Which pressure gives Li6AlIn5 (P3m1) a lattice parameter c of 11.3232 Å, within 0.0300 Å, is determined here by calculations with PBE in VASP. Runs could be performed at 0, 2.5, 5 and 10 GPa and at no other settings.

To begin with, a run at 0 GPa gives 11.7160 Å.

The value so far was too high. Since pressure usually shortens the lattice parameters, the next run moved to 5 GPa, which gave 11.3060 Å.

That result is within the tolerance, and no further runs were needed.